The task is to find the biaxial strain in the (001) plane at which CsRbHf2Cu2N4 (I-42m) has a volume per atom of 18.88 Å³, within 0.02 Å³. I use PET-OMAD-S in UPET for the calculations. Runs are available at 0, +0.5, +1 and +1.5 % and at no other setting.

I begin with 0 %, which yields 18.46 Å³.

With the value too low, I look at what we know: stretching a crystal usually gives it more volume. This points me to +0.5 %, and that run gives 18.59 Å³.

By a straight line through the two most recent points, the target lies at about +1.62 %. At +1.5 %, the closest setting I can use, I get 18.87 Å³.

That is within the tolerance, which ends the search.

For reference, I collect every run from the steps above in the following table, in the order in which they were made.

| strain (%) | volume per atom (Å³) |
|---|---|
| 0 | 18.46 |
| 0.5 | 18.59 |
| 1.5 | 18.87 |